### Mean nearest-neighbour distance of Al6Sb3AsP2 (Cm) tuned by strain along [001] under uniaxial stress

Calculations with PBE in the unnamed code were used to find the strain along [001] under uniaxial stress that brought the mean nearest-neighbour distance of Al6Sb3AsP2 (Cm) to 2.479 Å, within 0.001 Å. Settings available for the runs: -1.6, -0.8, 0, +0.8 and +1.6 %. Nothing in between could be run.

A first calculation at 0 % gave 2.483 Å. So far the result was too high. It is known that stretching a crystal usually moves its atoms apart. On that basis -1.6 % was chosen next. It gave 2.474 Å.

A linear estimate placed the target at about -0.71 %. The run was made at -0.8 % instead, as the nearest possible setting, and gave 2.479 Å. This result was close enough to the target of 2.479 Å, within the tolerance, and the search was finished.